## The share of Te replaced by S at which W3MoTe4Se4 (Pm) reaches the wanted lattice parameter c

The aim was a lattice parameter c of 13.201 Å for W3MoTe4Se4 (Pm), within 0.040 Å, by adjusting the share of Te replaced by S. All runs were PBE+D3(BJ) calculations in VASP 6.6.1. The calculations can only be run at 0, 25, 50, 75 and 100 %.

At 50 %, the starting point, the result was 12.955 Å. That is below the target. To see which way the value moves, a second run was needed, and at 75 % it gave 12.745 Å. Drawing a straight line through the last two results gives about 21 % for the target. The closest setting I could use was 25 %, and there the result was 13.175 Å. That falls within the tolerance, so no further runs were needed.